Among 15 crystals that contain calcium, we seek one with a band gap of 3.10 eV (within 0.30 eV). Candidates are calculated singly, with HSE06 in VASP 6.6.1, until one meets this. The crystal structures had been relaxed beforehand with another method, PBEsol.

The table below gives the mean atomic mass of each candidate, which is known in advance.

```
candidate,structure,mean atomic mass (u)
CaBrCl,P2/m,51.81
CaYGeH,P-6m2,50.66
CaTi2PbO6,P4/mmm,43.90
Ca2ZrTiO6,Fm-3m,31.52
CaAuP,half-Heusler,89.34
CaSn3Pb2O9,P4mm,63.64
BaCaTi2O6,P4mm,36.91
CaClF,P4/nmm,31.51
SrCaOsH6,F-43m,36.00
CaLi2ZrS4,Pc,34.18
CaYScTe2Se2,P2/m,83.87
CaGeH6,R-3,14.84
CaAuSb,half-Heusler,119.60
BaCaMg4P4,P2/m,39.85
CaZrHg2S4,Pc,82.59
```

Since earlier results for crystals that contain calcium show the band gap mostly to be smaller when the mean atomic mass is higher, the candidates are chosen with this in mind.

Starting with CaTi2PbO6, we obtain a band gap of 2.69 eV. As the result lies below the target, the next choice is BaCaMg4P4, with a lower mean atomic mass of 39.85 u. It gives 1.91 eV. With BaCaMg4P4 the value moved in the wrong direction, which shows that mean atomic mass does not decide everything. The search continues. Since the value falls short of the target, the next candidate should have a lower mean atomic mass. This is CaClF, at 31.51 u, which yields 7.26 eV. Assuming a straight line through the last two results gives an estimated mean atomic mass of 37.99 u. Of the candidates still open, BaCaTi2O6, with 36.91 u, is closest. It gives 3.23 eV. That matches the target, 3.10 eV, and the search ends here.